**Tuning the Grüneisen parameter of La2SO2 (P-3m1) by pressure**

Calculations with PBEsol in VASP were used to determine the pressure for which La2SO2 (P-3m1) reaches a Grüneisen parameter of 1.40, within 0.02. Calculations are available only at 0, 4, 8 and 16 GPa, so the answer is limited to these settings.

The first run, at 0 GPa, gives 1.53. With the first run at an extreme setting giving too high a value, there was only one way to go, and 4 GPa was run next, giving 1.40. The target, 1.40, is thus reached within the tolerance after two runs, and the search ends.